Finding the share of In replaced by Al that gives GaIn3As3P (Pm) a target lattice parameter a

The aim of this search is to find the share of In replaced by Al at which the lattice parameter a of GaIn3As3P (Pm) reaches 5.891 Å, within 0.020 Å. Each run is a PET-OMat-S calculation in UPET. Runs are available only at the following settings: 0, 33.3, 50, 83.3 and 100 %.

The starting point is 100 %, and the result there is 5.672 Å.

Because the first run was made at an extreme setting and came out too low, every remaining choice lies on one side of it. The workflow therefore moves to 50 %, and this run returns 5.852 Å.

The last two results define a straight line that reaches the target at about 39 %. Since the closest setting available is 33.3 %, the next run uses it and gives 5.901 Å.

That is close enough to the target of 5.891 Å, and the search stops after three runs.